The aim here is to identify, among 13 crystals of four elements, a crystal whose effective hole mass equals 0.930 mₑ within 0.070 mₑ. Candidates are calculated one after another with PBEsol in GPAW 26.7.0. The structures used here are those obtained from a previous relaxation with LDA. Previous calculations supply the following values of the minimum direct gap for the candidates.

```
candidate           minimum direct gap (eV)
Sr2HfTiO6 (I4/m)                        2.9
MgZn2CdO4 (Pm)                          0.7
Al3GaSbAs3 (Cm)                         1.0
La2SnPbO6 (R3)                          2.7
Be3CdSe3S (R3m)                         2.7
Lu2ScGaS6 (P-6m2)                       0.7
ScAl2InAs4 (P3m1)                       1.0
Al3SbAsP (Imm2)                         1.2
MgZn3Cd2Se6 (P31m)                      1.1
SrTi2PbO6 (Fm-3m)                       2.0
YScAl2N4 (P2/m)                         0.6
Ge4SN4O (Cm)                            2.8
ScGaIn2O6 (R3)                          2.7
```

The choice is guided by a trend in earlier results for crystals of four elements: those with a larger minimum direct gap mostly show a larger effective hole mass.

The search begins with Al3GaSbAs3, whose effective hole mass is calculated to be 0.186 mₑ. Being too low, this value points to a crystal with a larger minimum direct gap. SrTi2PbO6, with 2.0 eV, is calculated next and gives 0.942 mₑ. With this value, the crystal meets the target of 0.930 mₑ and the search is complete after two runs.